## Mean nearest-neighbour distance of HfTaSnTe6 (P3m1) as a function of strain along [1-100] under uniaxial stress

The aim is to find the strain along [1-100] under uniaxial stress at which the mean nearest-neighbour distance of HfTaSnTe6 (P3m1) reaches 2.8946 Å, within 0.0010 Å. This is determined with rev-vdW-DF2 calculations in CP2K 2026.2. Runs are available at -3, -1.5, 0, +1.5 and +3 % and at no intermediate or further settings.

A first run at -3 % results in 2.8861 Å.

Because stretching a crystal usually moves its atoms apart, a value that is too low indicates which side to search. The next setting was 0 %, and the result was 2.9044 Å.

From the last two runs, a linear estimate gives roughly -1.6 %. The next run is therefore at -1.5 %, the nearest possible setting, and gives 2.8943 Å.

This meets the target within the tolerance. The search stops here, with three runs made in total.